**Which of the crystals of space group R3m reaches the wanted elastic constant C11**

Which of 11 crystals of space group R3m has an elastic constant C11 of 89 GPa, within 9 GPa? The elastic constant C11 is calculated with PET-OMat-S in UPET, one candidate at a time.

Known values of the volume per atom, from earlier calculations, are listed for each candidate below.

| candidate | volume per atom (Å³) |
|---|---|
| SiGeSn3 | 30.5 |
| Ge3C | 17.6 |
| InAlSb2 | 33.3 |
| YGaN2 | 15.2 |
| TaSi6C7 | 11.0 |
| Mg4Cd4Se3S5 | 26.0 |
| NiAgAsI | 22.4 |
| Nb3Mn3Al2 | 14.8 |
| PtGeTeS | 20.7 |
| Be2Cd3S5 | 21.2 |
| FeCoNiPt | 12.6 |

Among crystals of space group R3m, a larger volume per atom mostly goes with a lower elastic constant C11, according to earlier results. The search uses this as a guide. The search starts with NiAgAsI, which gives 76 GPa. The value lies below the target, so the next candidate needs a smaller volume per atom. Be2Cd3S5, with 21.2 Å³, gives 81 GPa. This crystal meets the target, which ends the search after two runs.